The task was to find which of 10 crystals that contain magnesium has a minimum direct gap of 4.19 eV, within 0.10 eV. The minimum direct gap was calculated for one candidate at a time with HSE06+D3(BJ) in VASP 6.6.1. All calculations used structures previously relaxed at the PBE level. Known values of the mean atomic mass for the candidates are tabulated below.

```json
[
  {"candidate": "MgO", "structure": "rock salt", "mean atomic mass (u)": 20},
  {"candidate": "CaMgH4", "structure": "P2_1/m", "mean atomic mass (u)": 11},
  {"candidate": "Mg3Zn3P4", "structure": "P-43m", "mean atomic mass (u)": 39},
  {"candidate": "Mg3ZnO4", "structure": "C2/m", "mean atomic mass (u)": 25},
  {"candidate": "MgSe", "structure": "rock salt", "mean atomic mass (u)": 52},
  {"candidate": "Mg6Se5S", "structure": "P3m1", "mean atomic mass (u)": 48},
  {"candidate": "Mg3ZnHg2Te6", "structure": "P3m1", "mean atomic mass (u)": 109},
  {"candidate": "MgZn3Se2S2", "structure": "Pm", "mean atomic mass (u)": 55},
  {"candidate": "Mg3ZnSe4", "structure": "P-43m", "mean atomic mass (u)": 57},
  {"candidate": "MgSn5O6", "structure": "Cm", "mean atomic mass (u)": 59}
]
```

The choice was guided by earlier results for crystals that contain magnesium, among which a higher mean atomic mass mostly went with a smaller minimum direct gap.

Mg3Zn3P4 was calculated first. Its minimum direct gap came out at 1.49 eV.

Since the value fell short of the target, CaMgH4 was chosen for its lower mean atomic mass of 11 u. The result was 4.20 eV.

The result met the target of 4.19 eV within the tolerance, so this was the crystal being sought.